**Finding the biaxial strain in the (001) plane that sets the density of CuBSe2 (I-42d)**

Goal: find the biaxial strain in the (001) plane that gives CuBSe2 (I-42d) a density of 5.79 g/cm³, to within 0.01 g/cm³. Each run is an SOGGA11 calculation in VASP 6.6.1. Calculations exist for -4.5, -3, -1.5 and 0 % and for no other settings.

First run: 0 %, giving 5.75 g/cm³.

The value so far is too low. Since stretching a crystal usually lowers its density, the next setting is −1.5 %. It gives 5.81 g/cm³.

No setting meets the target. −1.5 % and 0 % are neighbours, and the target of 5.79 g/cm³ lies between their results. Neither is within the tolerance. The closest is −1.5 %, with 5.81 g/cm³. A straight line between the two reaches 5.79 g/cm³ at about −1.0 %.